Candidate search for a specified minimum direct gap among films that contain fluorine

Among 8 films that contain fluorine, a crystal with a minimum direct gap of 5.7 eV, within 0.1 eV, was sought. Candidates were calculated one after another using PBEsol in CP2K.

For each candidate, mean nearest-neighbour distance was available from earlier calculations and is shown here.

```
candidate               crystal structure                    film  mean nearest-neighbour distance (Å)
SnPbF4(001)                             –  8 Å, Sn at the surface                                2.340
MgF2(001)                          rutile                  13.7 Å                                1.971
Rb3Sr3Se2C3O7F3(11-20)                  –  8 Å, Se at the surface                                1.895
PbF2(001)                               –  8 Å, Pb at the surface                                2.405
CdPbF4(001)                             –  8 Å, Cd at the surface                                2.290
Rb3Sr3C3S2O7F3(11-20)                   –   8 Å, S at the surface                                1.882
RbSrCO3F(11-20)                         –   8 Å, O at the surface                                1.844
SrF2(111)                        fluorite                  13.3 Å                                2.487
```

For films that contain fluorine, earlier results indicated that minimum direct gap mostly rose with mean nearest-neighbour distance, with a larger mean nearest-neighbour distance giving a larger minimum direct gap. Candidates were chosen accordingly.

Starting with Rb3Sr3C3S2O7F3(11-20), the result was 3.2 eV. Since the last result fell short of the target, PbF2(001) was tried next, as its mean nearest-neighbour distance of 2.405 Å was larger. It gave 4.5 eV. The result was below the target, so the next candidate had a larger mean nearest-neighbour distance. This was SrF2(111) (2.487 Å), which gave 6.6 eV. Outcome of the search: no match. Following the results and the rule used to choose candidates, the mean nearest-neighbour distance of the wanted crystal was expected to lie between 2.405 Å and 2.487 Å. No untried candidate was in that window. The closest value, 6.6 eV, came from SrF2(111).